**Selecting from crystals that contain iron a crystal with a required volume per atom**

Which of 10 crystals that contain iron has a volume per atom of 10.5 Å³, within 0.2 Å³? To find out, the volume per atom was calculated for one candidate after another with PBEsol in VASP 6.6.1.

The following table lists the known mean atomic mass of each candidate.

```
candidate,mean atomic mass (u)
Fe5Co3 (Im-3m),57.0
FeTeSe (Pmn2_1),87.5
AlFeNi3Pd3 (P-4m2),72.3
FeSn (P2_13),87.3
Fe2CoPt (Pmmm),91.4
La4FeCuO8 (Cmmm),57.4
FeCo2Ni4Cu (Pmm2),59.0
Ba3Fe2SeO5 (P4/mmm),62.1
Fe2N (P-31m),41.9
Cr2FeRuN (P4/mmm),55.0
```

In earlier results for crystals that contain iron, the mean atomic mass and the volume per atom mostly rise together, with a higher mean atomic mass going with a larger volume per atom, and this guided the choice.

First, AlFeNi3Pd3 was calculated, and the result is 12.5 Å³. As this is too high, a crystal with a lower mean atomic mass was needed, and Ba3Fe2SeO5, at 62.1 u, gives 16.5 Å³. This is further from the target than before, despite the mean atomic mass of Ba3Fe2SeO5, so the mean atomic mass alone cannot guide the search. I carried on nonetheless. Since the result is too high, I moved to Fe2N, whose mean atomic mass is lower at 41.9 u, and this gives 9.0 Å³. The result falls short of the target, so Cr2FeRuN was chosen for its higher mean atomic mass (55.0 u). It gives 10.4 Å³. As this falls within the tolerance, this crystal is the one sought, and no further crystals were examined.